**A survey of crystals of space group C2/m for a chosen transverse speed of sound**

Our goal is a transverse speed of sound of 6.0 km/s, within 0.1 km/s, and the candidates are 10 crystals of space group C2/m. Each is calculated separately with MACE-MPA-0 using MACE 0.3.16.

The mean atomic mass is already known for every candidate, and the table below lists it.

```
candidate,mean atomic mass (u)
InAg7O4,77.8
Y3Sc2GaN6,42.5
ZrGeO4,38.0
ScGaCu2O4,38.2
Sc3AlN4,27.2
Hf5NbC6,88.1
ScAlCu2O4,32.9
ScInCu2O4,43.9
HgPd2Pt,152.1
ZnNi2Pt3,128.0
```

Since earlier results for crystals of space group C2/m show that a higher mean atomic mass mostly goes with a lower transverse speed of sound, the mean atomic mass of each candidate serves as a guide in choosing which one to try.

Our first calculation is for InAg7O4, and it returns a transverse speed of sound of 0.5 km/s. That result is too low, so a crystal with a lower mean atomic mass comes next: Sc3AlN4, whose mean atomic mass is 27.2 u. It gives 5.9 km/s. This crystal is therefore the one the search was looking for.